**Search over strain along [100] under uniaxial stress for a wanted density of Fe3CoNi4Pt4 (Pmm2)**

Sought: the strain along [100] under uniaxial stress at which Fe3CoNi4Pt4 (Pmm2) has a density of 13.412 g/cm³, within 0.010 g/cm³. Calculations with PET-OMat-S in UPET. Calculations can be run at -1, 0, +1 and +2 % and at no other settings.

First run at 0 % gives 13.390 g/cm³.

As stretching a crystal usually lowers its density, a value that is too low points to −1 %. That run gives 13.438 g/cm³.

The available settings cannot reach 13.412 g/cm³ within tolerance. It falls between the results for the neighbours −1 % and 0 %, of which 0 % is nearer at 13.390 g/cm³. Linear interpolation suggests a setting of about −0.5 %.